**Finding the biaxial strain in the (0001) plane that gives Cd4TeSe2S (P3m1) a chosen mean nearest-neighbour distance**

Using PET-OMAD-S in UPET, we look for the biaxial strain in the (0001) plane that brings the mean nearest-neighbour distance of Cd4TeSe2S (P3m1) to 2.6317 Å, within 0.0020 Å. The set of allowed settings is limited to -2, -1, 0, +1 and +2 %.

We start at 0 %. This gives 2.6163 Å. To correct a value that is too low, we use the fact that stretching a crystal usually moves its atoms apart. This leads to +1 %, and the run gives 2.6246 Å.

Following a straight line through the last two points, the target should lie near +1.9 %. So the next run is at +2 %, the closest setting, and gives 2.6318 Å. This is within the tolerance, so the search ends after three runs.